# Worked exercise: searching crystals that contain arsenic for a given maximum zone-centre phonon frequency without LO shift

There are 13 candidates, all of them crystals that contain arsenic. We want one with a maximum zone-centre phonon frequency without LO shift of 328.50 cm⁻¹, accurate to 20.00 cm⁻¹. The calculations use r2SCAN, run in VASP. We already know the mean nearest-neighbour distance for every candidate from earlier calculations. They are collected in the following table.

```
candidate          mean nearest-neighbour distance (Å)
GaBSbAs (R3m)                                    2.229
GaIn3As2P2 (Pmm2)                                2.499
AlGa4As5 (I-4)                                   2.454
In4SbAsP2 (R3m)                                  2.610
WAs2 (C2/m)                                      2.544
CsCd4As3 (P4/mmm)                                2.880
GaAlAs2 (P3m1)                                   2.454
GaInAs2 (P-4m2)                                  2.518
Al4SbAsP2 (P-42m)                                2.441
Mg2AuAs (Heusler)                                2.885
Ag3AsO4 (P-43n)                                  1.959
Al2GaAs2P (I-4m2)                                2.418
In3As2N (I-4m2)                                  2.438
```

Earlier results give us a guide for crystals that contain arsenic. In them, the mean nearest-neighbour distance and the maximum zone-centre phonon frequency without LO shift mostly move in opposite directions. So a larger mean nearest-neighbour distance points to a lower maximum zone-centre phonon frequency without LO shift.

1. The search begins with Al2GaAs2P, which gives 422.68 cm⁻¹.
2. That value is too high. A larger mean nearest-neighbour distance should help, so we try WAs2 (2.544 Å). The result is 293.34 cm⁻¹.
3. A straight line through the last two results puts the target at a mean nearest-neighbour distance of about 2.510 Å. Of the remaining crystals, GaInAs2 comes nearest, with 2.518 Å. It gives 249.17 cm⁻¹.
4. The rule of thumb fails for GaInAs2. Its result lies further from the target. The mean nearest-neighbour distance is only a rough guide, and we continue. We are below the target. We therefore move to a smaller mean nearest-neighbour distance. The candidate In3As2N has 2.438 Å and gives 391.49 cm⁻¹.
5. This is too high. So we choose a crystal with a larger mean nearest-neighbour distance: GaIn3As2P2, with 2.499 Å. It gives 332.03 cm⁻¹.

The value 332.03 cm⁻¹ for GaIn3As2P2 lies within the tolerance. So GaIn3As2P2 is the answer, found after five runs.